Aim: among 8 crystals of three elements, find one with a maximum zone-centre phonon frequency without LO shift of 110 cm⁻¹, within 4 cm⁻¹. Candidates are calculated one by one with SevenNet-0 in SevenNet.

From earlier calculations, the candidates have the following values of volume per atom.

\begin{tabular}{lr}
\hline
candidate & volume per atom (Å³) \\
\hline
ZnAlCd (P4mm) & 19.351 \\
HfNiGe2 (Pmn2\_1) & 16.293 \\
GaIn4As5 (Imm2) & 28.424 \\
SrPbF4 (R-3m) & 17.334 \\
Ba3CdO4 (Amm2) & 20.805 \\
NaCaO2 (P4/mmm) & 13.969 \\
Fe4CoNi3 (I4/mmm) & 11.300 \\
TlPbBr3 (Pnma) & 35.852 \\
\hline
\end{tabular}

Among crystals of three elements, a larger volume per atom has mostly gone with a lower maximum zone-centre phonon frequency without LO shift in earlier results. The search uses this as a guide, within crystals of three elements.

1. Starting with ZnAlCd, the result is 228 cm⁻¹.
2. That is too high, so next comes a crystal with a larger volume per atom: GaIn4As5, at 28.424 Å³. It gives 215 cm⁻¹.
3. Above the target, so the search moves to a larger volume per atom. TlPbBr3, with 35.852 Å³, gives 110 cm⁻¹.

The crystal matches the target of 110 cm⁻¹, so no further crystals need checking.